What biaxial strain in the (001) plane puts the in-plane stress of HgCl2 (Pnma) at 0.05 GPa? Within 0.01 GPa is good enough. We try settings one by one with PET-OMat-S+D3(BJ) in UPET 0.3.1. The choices are -1, -0.5, +0.5 and +1 %. Those are the only settings we can run.

The first run is at +1 %, and it gives 0.10 GPa. So far the value is too high. We know that more stretching needs more tensile stress. So the next setting is −0.5 %. It gives −0.06 GPa. The straight line through the last two results reaches the target near +0.53 %. So next is +0.5 %, the closest we have. That gives 0.05 GPa. Close enough to 0.05 GPa. We can stop.